### Volume per atom of Pb4SeS3 (R-3m) as a function of biaxial strain in the (0001) plane

Which biaxial strain in the (0001) plane gives Pb4SeS3 (R-3m) a volume per atom of 25.646 Å³, within 0.050 Å³? This is found by calculation, with PBEsol in Quantum ESPRESSO. The choice is restricted to -3, -2, -1 and 0 %.

The first run, at -3 %, gives 25.543 Å³.

So far the result is too low. It is known that stretching a crystal usually gives it more volume. The search therefore moves to -2 %, which gives 25.791 Å³. Closest result: -3 %, at 25.543 Å³. It is still outside the tolerance. The target of 25.646 Å³ falls between the results for the neighbouring settings -3 % and -2 %, and a straight line between them reaches it at about -2.6 %. No setting fits.